The target is a Fermi velocity of 5.77 ×10⁵ m/s for MoC (WC type), with an accepted deviation of 0.02 ×10⁵ m/s. The required pressure is found from a series of PBEsol calculations in ABINIT. The available settings are limited to 0, 5, 10, 15 and 20 GPa, and no runs are possible at other values.

The initial setting is 10 GPa, for which the calculation gives 5.86 ×10⁵ m/s. This value is above the target. Since the direction of the required change cannot be inferred from a single run, a second run is made at 15 GPa, which gives 5.94 ×10⁵ m/s. A straight line through the last two runs reaches the target at about 4.4 GPa. The nearest available setting, 5 GPa, is used next and gives 5.78 ×10⁵ m/s. The search therefore ends, the target of 5.77 ×10⁵ m/s having been reached within the tolerance after three runs.